Ni3Cu3Sn2 (Pm): matching a target lattice parameter c through the pressure

Our goal was a lattice parameter c of 5.25 Å, within 0.01 Å, for Ni3Cu3Sn2 (Pm). The question was which pressure gave this, and we found out by calculation with PET-MAD-S 1.6 in UPET. We restricted ourselves to 0, 3, 6 and 9 GPa, because no calculations could be carried out at any other setting.

We began with a run at 3 GPa, which gave 5.29 Å. At this point the value was too high. We knew that pressure usually shortens the lattice parameters, so we chose 6 GPa as the next setting, on the side that this pointed to. It gave 5.25 Å. That result fell within the tolerance of the target, and we ended the search after two runs.